Target lattice parameter c for Ga2In2Sb3As (Cm): a search over share of As replaced by P

At which share of As replaced by P does the lattice parameter c of Ga2In2Sb3As (Cm) reach 7.5323 Å, within 0.0040 Å? I answer this with PET-MAD-S 1.6+D3(BJ) calculations in UPET. Runs are available at 0, 33.3, 66.7 and 100 % and at no other settings.

Starting at 33.3 %, I get 7.5598 Å. This is too high. A single run does not tell me the direction, so I add a run at 0 % and get 7.5860 Å.

A linear estimate from the two latest runs gives about 68 %. The closest setting I can use is 66.7 %. It gives 7.5347 Å. That is within the tolerance, so the search ends here.

All runs from this brief appear below in the order in which they were made.

\begin{tabular}{lr}
\hline
share replaced (\%) & c (Å) \\
\hline
33.3 & 7.5598 \\
0 & 7.5860 \\
66.7 & 7.5347 \\
\hline
\end{tabular}